At which strain along [11-20] under uniaxial stress does the transverse strain of HgSiPN (P3m1) reach 0.18 % within 0.04 %? Determined by calculations with PBE in VASP. Of all settings, only -1.5, -0.75, +0.75 and +1.5 % can be used for runs.

Starting at -1.5 %, the result is 0.35 %. Current value: too high. Because a crystal that is stretched in one direction usually shrinks across it, the search moves to -0.75 % and obtains 0.18 %. The search is complete after two runs, as this result lies within tolerance.